For GaAlP2 (P3m1), the strain along [0001] under uniaxial stress is sought at which the uniaxial stress comes to 1.747 GPa, within 0.300 GPa. Each run is a calculation with PET-OMat-S in UPET. The set of settings at which calculations were possible is limited to -2, -1, +1 and +2 %.

The first calculation, at -1 %, gives -1.655 GPa. The value obtained so far is too low. Since more stretching needs more tensile stress, the next run uses +1 %, which gives 1.560 GPa. This lies within the tolerance around the target of 1.747 GPa, and the search ends after two runs.